## Finding the pressure at which C (P6_3/mmc) reaches a target density

The question: at which pressure does the density of C (P6_3/mmc) reach 2.40 g/cm³, within 0.01 g/cm³? We answer it with rev-vdW-DF2 calculations in Quantum ESPRESSO. Runs are possible only at 0, 2, 4 and 8 GPa.

First run: 0 GPa. Result: 2.30 g/cm³. The value so far is too low. Since pressure raises the density, the next setting is 4 GPa. It gives 2.47 g/cm³. The linear estimate from the last two runs is about 2.4 GPa. We take 2 GPa, the closest available setting. The result is 2.40 g/cm³. Close enough. The search stops after three runs.